Using PBE+D3(BJ) in ABINIT, we look for the strain along [100] under uniaxial stress at which the band gap of Si2N2O (Cmc2_1) comes to 5.07 eV, with a tolerance of 0.02 eV. For the geometry, we rely on a prior relaxation with PBE. The calculations are possible at -2, -1, 0, +1 and +2 % and at no other setting.

We begin with a run at 0 %, which gives 4.93 eV. The value lies below the target. Since a single run does not tell us the direction, we try −2 % next and obtain 5.07 eV. This meets the target of 5.07 eV within the tolerance, and the search finishes after two runs.